## Finding the strain along [010] under uniaxial stress that gives Sc2In2P3F3 (C2) a target transverse strain

The question addressed here is what strain along [010] under uniaxial stress gives Sc2In2P3F3 (C2) a transverse strain of 0.752 %, to within 0.100 %. Each step is a calculation with r2SCAN, carried out in VASP. The available settings are limited to -3, -1.5, +1.5 and +3 %.

The search begins at -3 %, which yields 1.390 %.

The value so far is too high. Since a crystal that is stretched in one direction usually shrinks across it, the next run used -1.5 %, which gave 0.686 %.

That lies close enough to 0.752 %, and the search stops after two runs.

For exactly 0.752 %, interpolation between runs gives a setting of about -1.64 %.